We seek, among 11 crystals that contain lead, a crystal whose band gap equals 0.5 eV to within 0.1 eV, calculating the band gap of each candidate in turn with VASP 6.6.1 using HSEsol. Before these calculations, all structures were relaxed using r2SCAN. The following table records the mean atomic mass, already known for every candidate.

\begin{tabular}{lrr}
\hline
candidate & structure & mean atomic mass (u) \\
\hline
TaRuPb2O6 & P4/mmm & 79 \\
CsLaPb2O6 & P4/mmm & 78 \\
CdPb2Te3 & P-3m1 & 152 \\
SrTi2PbO6 & Pmm2 & 49 \\
LiPbBO4 & I-4 & 41 \\
ZrRuPb2O6 & Fm-3m & 70 \\
Ti4Pb2ClO9F & Cm & 47 \\
PbTiO3 & cubic perovskite & 61 \\
TiSnPb2O6 & Fm-3m & 68 \\
Hg2Pb4SeS5 & P3m1 & 122 \\
LaNbPb2O6 & Pmm2 & 74 \\
\hline
\end{tabular}

Among crystals that contain lead, earlier results indicate that a higher mean atomic mass mostly goes together with a smaller band gap, which served as a guide in selecting the next candidate.

1. Beginning with LaNbPb2O6, one obtains a band gap of 2.8 eV.
2. As the result exceeds the target, the search turns to a crystal with a higher mean atomic mass, namely Hg2Pb4SeS5 (122 u), and obtains 1.0 eV.
3. Because the last value is too high, CdPb2Te3 is chosen next for its higher mean atomic mass of 152 u, yielding 0.5 eV.

The crystal thus satisfies the requirement, and the search concluded after three runs.